## Picking a crystal from crystals of four elements by its longitudinal speed of sound

Which of these 11 crystals of four elements has a longitudinal speed of sound of 4.9 km/s, within 0.1 km/s? I calculated the longitudinal speed of sound with SevenNet-0 in SevenNet, one candidate at a time.

The volume per atom of each candidate is already known from earlier calculations, and I list it in the table below.

```
candidate,structure,volume per atom (Å³)
Zn2SiSnO6,P2_1/c,9.946
ZnCd2TeS2,Imm2,27.157
Ba2NbSnO6,Fm-3m,14.982
Al3GaAs2P2,Pm,22.183
Al2Ga9InN12,Cm,11.839
Ba4HfSn3O12,Im-3m,14.719
ZnCd3TeSe3,R3m,29.745
NbVSn2O8,Immm,12.118
Ta2VCo6Ni3,R3m,11.800
YScNb2O8,P2,12.673
YSc3InN5,R3m,12.400
```

I chose the next candidate using a trend from earlier results for crystals of four elements: where the volume per atom is larger, the longitudinal speed of sound is mostly lower. I started with ZnCd2TeS2, which gives 3.6 km/s. Since the result is below the target, I picked Ba2NbSnO6, with a smaller volume per atom of 14.982 Å³. Its result is 4.9 km/s. This crystal is the match, and the search is finished after two runs.